### A target elastic constant C12 among crystals that contain nitrogen

Among 9 crystals that contain nitrogen, we look for one with an elastic constant C12 of 92 GPa, within 6 GPa. Each candidate is calculated in turn, using PET-OMAD-S in UPET 0.3.1. We already have the volume per atom for each candidate from previous calculations:

| candidate | structure | volume per atom (Å³) |
|---|---|---|
| Y3GaN4 | P-4m2 | 15.996 |
| Ti2NbCN2 | I4mm | 9.949 |
| Al3P3N8 | R-3m | 8.344 |
| TaW2N3 | P-6m2 | 10.286 |
| Al2GaP2N | I-4m2 | 16.329 |
| YGaN2 | P-4m2 | 14.430 |
| Si3N4 | P6_3/m | 10.490 |
| Ca3SbN | Pm-3m | 22.145 |
| YSc4N5 | R-3m | 11.751 |

Among crystals that contain nitrogen, a larger volume per atom has mostly gone together with a lower elastic constant C12 in earlier results, and we use this to choose. The first candidate is Al2GaP2N, with an elastic constant C12 of 49 GPa. That is too low, so next we take a crystal with a smaller volume per atom: YGaN2, whose volume per atom is 14.430 Å³. It gives 71 GPa. The linear estimate from the last two results places the target near a volume per atom of 12.617 Å³. The closest remaining candidate is YSc4N5, at 11.751 Å³, which yields 94 GPa. That matches 92 GPa within the tolerance, so this crystal is the one sought, found after three runs.